The question is at which biaxial strain in the (010) plane the band gap of MgSiN2 (Pna2_1) reaches 4.09 eV, within 0.02 eV. I answered it with PBE+D3(BJ) calculations in VASP. Keep in mind that I can only compute at -1.2, 0, +1.2 and +2.4 %.

First I tried 0 %. That gives 4.22 eV. This is above the target, but one run isn't enough to know where to go, so the second run was at +2.4 %, giving 3.96 eV. A straight line through the last two runs reaches the target at about +1.2 %. The nearest setting I can use is +1.2 %, which gives 4.10 eV. Since this is within the tolerance, I ended the search here.

To sum up, here is each run in the sequence I carried them out:

\begin{tabular}{lr}
\hline
strain (\%) & band gap (eV) \\
\hline
0 & 4.22 \\
2.4 & 3.96 \\
1.2 & 4.10 \\
\hline
\end{tabular}